For HgCdTe2 (P3m1), the density should reach 7.081 g/cm³, give or take 0.030 g/cm³. The setting varied is the pressure, and each run uses LDA in VASP. Runs are available only at the following settings: 0, 1, 2 and 4 GPa.

At 2 GPa, the starting point, the result is 7.346 g/cm³. The value so far is too high. Since pressure raises the density, the next setting to try is 1 GPa, and it gives 7.210 g/cm³. A linear estimate based on the last two runs suggests 0.1 GPa. Since 0 GPa is the nearest setting available, that is where the next run goes. It gives 7.063 g/cm³. That is within the tolerance of the target, so the search ends after three runs in total.